The search described here concerns the biaxial strain in the (001) plane at which the density of Ti3CoPd2Ge3 (Amm2) attains 7.896 g/cm³, allowing a deviation of 0.006 g/cm³. It relies on calculations with r2SCAN, run in VASP. Calculations can be performed only at the following settings: -0.5, 0, +0.5 and +1 %.

The first run, at +0.5 %, gives 7.814 g/cm³.

The result so far is too low. The relation that stretching a crystal usually lowers its density determines the side on which the search continues, and the calculation at 0 % yields 7.854 g/cm³.

According to a linear estimate from the last two runs, the target lies at about -0.52 %. The calculation is carried out at -0.5 %, the nearest available setting, and produces 7.894 g/cm³.

This agrees with the target within the tolerance, so no further calculation is required.